# Finding a crystal with a wanted effective electron mass among crystals that contain magnesium

The question here is which of 10 crystals that contain magnesium has an effective electron mass of 0.109 mₑ, within 0.010 mₑ. The effective electron mass is calculated one candidate at a time with PBEsol in GPAW 26.7.0.

From previous calculations, the minimum direct gap is known for all of the candidates. These values are collected in the table.

```
candidate	structure	minimum direct gap (eV)
RbKMg2F6	Fm-3m	7.11
Mg3TeSe2	P6_3mc	1.68
CaMgGe	half-Heusler	1.13
Mg3TeSeS	Imm2	2.01
MgHgS2	P6_3mc	0.76
MgCdSeS	Pmm2	1.57
MgZn2S3	I-4m2	2.38
RbMgInP2	P-4m2	0.97
MgTiO3	R3m	3.22
Mg3Zn3Te5Se	P3m1	0.95
```

Earlier results for crystals that contain magnesium show that those with a larger minimum direct gap mostly also have a larger effective electron mass. This was used to guide the choice of candidates. The search starts with MgZn2S3, which gives 0.192 mₑ. Since the result is above the target, a crystal with a smaller minimum direct gap is chosen next. This is CaMgGe, whose minimum direct gap is 1.13 eV, and it gives 0.326 mₑ. Here the rule of thumb fails, because the result for CaMgGe moved away from the target. The minimum direct gap alone does not decide the outcome, so the search continues. Since the result is above the target, a crystal with a smaller minimum direct gap is chosen next. This is MgHgS2, whose minimum direct gap is 0.76 eV, and it gives 0.113 mₑ. The result is within the tolerance, which means this crystal is the answer, found after three runs.